We run the unnamed code with PBEsol on SiGe (R3m) and change the biaxial strain in the (11-20) plane until the density lands on 3.96 g/cm³, within 0.01 g/cm³. We can only run calculations at -0.5, 0, +0.5 and +1 %, so those are the settings we have to work with.

Running first at +1 %, we get 3.87 g/cm³. Right now we are too low. Here the physics helps: stretching a crystal usually lowers its density. That points us to +0.5 %, which gives 3.90 g/cm³. We take a linear estimate through the last two runs: about -0.50 %. The nearest available setting, -0.5 %, gives 3.96 g/cm³. We now hit 3.96 g/cm³ within the tolerance, which finishes the search after three runs.